### The pressure at which Pt2Si (I4/mmm) reaches a given lattice parameter c

This part of the data set asks at which pressure the lattice parameter c of Pt2Si (I4/mmm) reaches 5.8905 Å, within 0.0040 Å. The answer comes from calculations with r2SCAN in GPAW. The data set contains runs for 0, 2.5, 5 and 7.5 GPa, and for no other settings.

A first run is made at 0 GPa. It gives 5.9796 Å. Because pressure usually shortens the lattice parameters, a value that is too high tells us which side to search next. The next setting is 5 GPa, with a result of 5.9180 Å.

Drawing a straight line through the last two results puts the target near 7.2 GPa. The closest setting that can be used is 7.5 GPa, and it gives 5.8904 Å. This is within the tolerance, and the search ends after three runs.